### In search of the right biaxial strain in the (110) plane: the maximum zone-centre phonon frequency without LO shift of ScAlN2 (P4/mmm)

At which biaxial strain in the (110) plane does the maximum zone-centre phonon frequency without LO shift of ScAlN2 (P4/mmm) reach 523.6 cm⁻¹, within 3.0 cm⁻¹? Calculations with MACE-MPA-0 in MACE 0.3.16 are used to answer this question. Calculations are available only at the following settings: -1.6, -0.8, 0, +0.8 and +1.6 %.

The search begins at 0 %, where the result is 553.1 cm⁻¹. This is too high, and a single run does not show which way to go, so a second run is made at −1.6 %. It gives 591.4 cm⁻¹. A linear estimate from the two most recent results points to roughly +1.23 %. The closest setting that can be used is +1.6 %, and it yields 521.7 cm⁻¹. With this result inside the tolerance, the search is complete after three runs.